Which of 8 crystals of space group Pmma that contain tungsten has a bulk modulus of 333.35 GPa, within 5.00 GPa? We calculate the bulk modulus for one candidate at a time with PET-OMAD-S in UPET 0.3.1.

Earlier calculations provide the volume per atom for all candidates, as listed here.

```
candidate  volume per atom (Å³)
ZrHfNb2W2                18.715
IrW                      14.722
Nb3W                     17.034
PtW                      15.053
ZrHfTa2W2                18.773
ZrTiTa2W2                17.562
HfTiW2O8                 11.307
ZrHfV2W2                 16.917
```

Earlier results for crystals of space group Pmma that contain tungsten show that those with a larger volume per atom mostly have a lower bulk modulus. This guides the choice. The first candidate is Nb3W. Its bulk modulus comes out as 175.56 GPa. Too low. We pick a candidate with a smaller volume per atom, IrW (14.722 Å³). The result is 333.46 GPa. The search is complete. This is the crystal it was looking for.